Which strain along the line at right angles to a shortest lattice vector under uniaxial stress gives the wanted band gap for MoSeS (single layer)

Target: a band gap of 1.779 eV for MoSeS (single layer), within 0.006 eV. The setting to vary is the strain along the line at right angles to a shortest lattice vector under uniaxial stress. All runs use r2SCAN+rVV10 in VASP. The crystal structures were relaxed beforehand with PBEsol. Only -1.5, -0.75, 0, +0.75 and +1.5 % can be used. Other settings are not available for runs.

At 0 %, the first calculation gives 1.814 eV.

That is too high. The direction is not yet known. A second run goes at +0.75 %. It gives 1.780 eV. This is within the tolerance. The search ends.